### The strain along [001] under uniaxial stress that gives WSeS (Pm) a chosen band gap

The task is to find a strain along [001] under uniaxial stress for WSeS (Pm). At that strain along [001] under uniaxial stress, the band gap should be 1.018 eV, within 0.006 eV. Calculations with r2SCAN+D3(BJ) in GPAW answer this. The settings at which a calculation may be performed are restricted to 0, +0.75, +1.5 and +2.25 %.

Start at +1.5 %. The result is 1.096 eV. The value is above the target. The direction is not yet known. A second run at +0.75 % gives 1.061 eV.

The last two runs give a straight line. That line hits the target at roughly −0.17 %. So the next run is at 0 %. It yields 1.018 eV. The target is met within the tolerance. That ends the search after three runs.